It is asked at which biaxial strain in the (110) plane the in-plane stress of TiCu (P4/nmm) reaches 3.7 GPa, within 0.8 GPa. The question is answered by calculations with r2SCAN-L in VASP. The settings open to calculation are restricted to -3, -1.5, +1.5 and +3 %.

The first run, at -3 %, gives -9.9 GPa. The value obtained so far is too low. Since more stretching needs more tensile stress, the next run is made at +1.5 %, which gives 3.7 GPa. Since this falls within the tolerance, the search is complete, two runs having been made.